### Screening crystals of space group I4/mmm that contain oxygen for a target maximum zone-centre phonon frequency without LO shift

The goal is to find, among 10 crystals of space group I4/mmm that contain oxygen, a crystal with a maximum zone-centre phonon frequency without LO shift of 583.12 cm⁻¹. A deviation of 20.00 cm⁻¹ is accepted. The maximum zone-centre phonon frequency without LO shift of each candidate is computed separately with PBEsol in the unnamed plane-wave code. The bulk modulus of each candidate is known from earlier calculations. The values are listed below.

| candidate | bulk modulus (GPa) |
|---|---|
| Na2La2Si3O10 | 156 |
| Ba3Lu2O6 | 97 |
| Sr3Al2O6 | 131 |
| Ca4Bi2O | 49 |
| KCuO | 34 |
| K2Na2I2O | 18 |
| Ba2Fe2H2Se2O | 59 |
| Pb4Bi2O | 52 |
| Sr2AlO4 | 122 |
| Ca4Sb2O | 54 |

Within crystals of space group I4/mmm that contain oxygen, the bulk moduli and maximum zone-centre phonon frequencies without LO shift from earlier results mostly rise together. A higher bulk modulus thus points to a higher maximum zone-centre phonon frequency without LO shift. This guides which candidate is tried next.

First, K2Na2I2O is calculated. The result is 384.00 cm⁻¹.

Too low, so we move to a higher bulk modulus. The candidate is Pb4Bi2O, at 52 GPa. The calculation yields 140.08 cm⁻¹.

Pb4Bi2O does not follow the rule of thumb. Its result lies further from the target, so other factors besides bulk modulus matter. Since the value was below the target, Sr2AlO4 was tried next, with a higher bulk modulus of 122 GPa. The result was 646.26 cm⁻¹.

The target is estimated at a bulk modulus of about 113 GPa by a straight line through the last two points, and Ba3Lu2O6, with 97 GPa, is the closest remaining choice. It gives 578.12 cm⁻¹.

The tolerance is met by this crystal. The search took four runs in total.